**Finding the pressure at which Mg (hcp) reached the volume per atom we wanted**

We used VASP with RPBE to work out which pressure gave Mg (hcp) a volume per atom of 23.137 Å³, allowing 0.060 Å³ either way. Only the settings 0, 0.5, 1 and 1.5 GPa are admissible for the calculations.

Our first try was at 0 GPa, which came out at 23.594 Å³. Since pressure lowers the volume per atom, and our value was too high, we went to 1 GPa next. It came out at 22.957 Å³. A straight line through the last two runs reached the target at about 0.72 GPa. The nearest setting available was 0.5 GPa, and it gave 23.265 Å³. The target, 23.137 Å³, fell between the results for 0.5 GPa and 1 GPa, two settings right next to each other. Neither result was close enough, so the search stopped there. The best we had was 0.5 GPa, at 23.265 Å³. Interpolating linearly, we estimated that the target lay at about 0.71 GPa.

All of the runs from above are collected in the table below, first to last.

```json
[
  {"pressure (GPa)": 0, "volume per atom (Å³)": 23.594},
  {"pressure (GPa)": 1, "volume per atom (Å³)": 22.957},
  {"pressure (GPa)": 0.5, "volume per atom (Å³)": 23.265}
]
```